The task is to find, among 13 crystals of space group Amm2, one whose maximum zone-centre phonon frequency without LO shift is 388.8 cm⁻¹ to within 20.0 cm⁻¹. Each candidate is calculated in turn with SevenNet-l3i5 in SevenNet. The following table gives the mean nearest-neighbour distance for each candidate, as obtained in earlier calculations.

```
candidate   mean nearest-neighbour distance (Å)
HfTiSi4                                  2.5413
Zr2HfRuN2                                2.1611
Nb2WCN2                                  2.2058
BaTiO3                                   2.0704
TaNbB2                                   2.1517
Sr2ZrSnO6                                2.2228
CaCdS2O8                                 1.6329
TiPdSi4                                  2.5033
TiCoSi4                                  2.4053
TiSnPb2O6                                2.0433
Ca2ZrSnO6                                2.1169
MgZn2CdO4                                2.0163
Zr2HfTiSe8                               2.5828
```

The search is guided by a trend seen in earlier results for crystals of space group Amm2, where a larger mean nearest-neighbour distance mostly goes with a lower maximum zone-centre phonon frequency without LO shift.

The search starts at TiSnPb2O6, and the maximum zone-centre phonon frequency without LO shift we obtain is 813.8 cm⁻¹.

That is too high, so we turn to a crystal with a larger mean nearest-neighbour distance: Zr2HfTiSe8, with 2.5828 Å. It gives 296.1 cm⁻¹.

The linear estimate gives a mean nearest-neighbour distance of about 2.4862 Å. The nearest candidate left is TiPdSi4, whose mean nearest-neighbour distance is 2.5033 Å, and its result is 374.4 cm⁻¹.

That is within the tolerance, so this crystal is the one we wanted.